We seek the strain along [0001] under uniaxial stress at which CdTe (wurtzite) has a transverse strain of -0.268 %, within 0.030 %. The calculations use sX-LDA in VASP. We can run the calculation at -1, -0.5, +0.5 and +1 %, and at no other setting.

The search begins at -0.5 %. This gives 0.171 %. The value so far is too high. We know that a crystal that is stretched in one direction usually shrinks across it. The next setting is therefore +0.5 %. It gives -0.141 %. From the last two runs, a straight line gives about +0.91 %. We take +1 %, the nearest setting. It returns -0.288 %. That lies within the tolerance. The search took three runs.